For BaMoO4 (I4_1/a), an elastic constant C13 of 86.64 GPa is wanted, with a tolerance of 2.00 GPa. The pressure is changed from run to run, and the elastic constant C13 is calculated each time with PBEsol in VASP. Runs are restricted to a fixed set of settings, namely 0, 3, 6 and 12 GPa.

The first run is made at 0 GPa, and a value of 45.37 GPa is obtained. The search was started at an extreme setting, and the result came out too low. Only one direction is left open. With 6 GPa, the next run yields 67.58 GPa. From the last two runs, a straight line gives about 11.1 GPa for the target. The closest available setting, 12 GPa, is chosen, and 87.23 GPa is found. This is within the tolerance, so the search is complete.